## Target transverse speed of sound among crystals of two elements

The task is to find, among 17 crystals of two elements, a crystal with a transverse speed of sound of 4.351 km/s, within 0.300 km/s. Candidates are calculated one at a time with GFN1-xTB in tblite. Previously calculated values of mean nearest-neighbour distance are as follows.

| candidate | structure | mean nearest-neighbour distance (Å) |
|---|---|---|
| Ge9Pb | Imm2 | 2.5171 |
| SiSn | zinc blende | 2.6126 |
| Si2Sn | I4_1/amd | 2.4605 |
| TiS2 | Pa-3 | 2.4007 |
| Rh7W | Fm-3m | 2.7321 |
| CuI | wurtzite | 2.6816 |
| Si5Ge3 | P-43m | 2.4372 |
| TiC | zinc blende | 1.9809 |
| Si5Sn3 | C2/c | 2.4519 |
| SiC5 | P-3m1 | 1.5998 |
| TiN | rock salt | 2.0928 |
| Si7Sn | I-42m | 2.4272 |
| BN | zinc blende | 1.5640 |
| ZrS2 | fluorite | 2.7090 |
| Si3C5 | P-43m | 1.7451 |
| InP | wurtzite | 2.5880 |
| GeSn | P3m1 | 2.5771 |

The choice of candidates follows a trend seen in earlier results for crystals of two elements, where a larger mean nearest-neighbour distance mostly goes with a lower transverse speed of sound. Candidate 1 is Ge9Pb, and the result is 2.292 km/s. The value lies below the target, so TiN, whose mean nearest-neighbour distance is smaller at 2.0928 Å, is calculated next. It gives 4.256 km/s. The search ends here, since this crystal meets the target within the tolerance.